# A search over crystals that contain arsenic for a target band gap

The goal is a band gap of 0.5 eV, within 0.1 eV. The candidates are 10 crystals that contain arsenic. We compute them one by one using r2SCAN in GPAW 26.7.0. The atoms were not relaxed in these runs. That step had been done before, with LDA. Each candidate comes with a known mean atomic mass. The table shows these values.

| candidate | structure | mean atomic mass (u) |
|---|---|---|
| PdAs2 | C2/c | 85.4 |
| Ga3AlAs4 | Cm | 67.0 |
| Ga3SbAsP | Imm2 | 72.8 |
| In3As2P | P3m1 | 87.5 |
| SrPtAs | P6_3/mmc | 119.2 |
| CsZnBAsPO8 | P1 | 34.1 |
| Al2Ga3As4P | Cm | 59.4 |
| GaInBiAs | P3m1 | 117.1 |
| Ga3AsPN | P3m1 | 54.8 |
| Al2SbAs | P-4m2 | 62.7 |

Earlier results give us a hint for crystals that contain arsenic. Those with a higher mean atomic mass mostly have a smaller band gap. We let this guide the choice. The first candidate is SrPtAs. Its band gap comes out at 0.0 eV. That is too low. So we want a crystal whose mean atomic mass is lower. We take In3As2P, with a mean atomic mass of 87.5 u. It gives 0.5 eV. The target of 0.5 eV is met by In3As2P, with 0.5 eV.